The aim is to find the pressure at which the lattice parameter a of AlBN2 (P-62m) reaches 4.893 Å, within 0.001 Å. Calculations with rev-vdW-DF2 in VASP 6.6.1 are used to answer this. Runs can be carried out at 0, 1, 2 and 4 GPa, and at no other settings.

At 0 GPa, the initial calculation yields 4.895 Å. Given that pressure usually shortens the lattice parameters, and that the present value is too high, the setting 1 GPa follows. Its result is 4.890 Å. The target 4.893 Å falls between the results for 0 GPa and 1 GPa, which are adjacent settings. Both miss the tolerance. Closest: 0 GPa, at 4.895 Å. A straight line between the two results crosses the target near 0.4 GPa.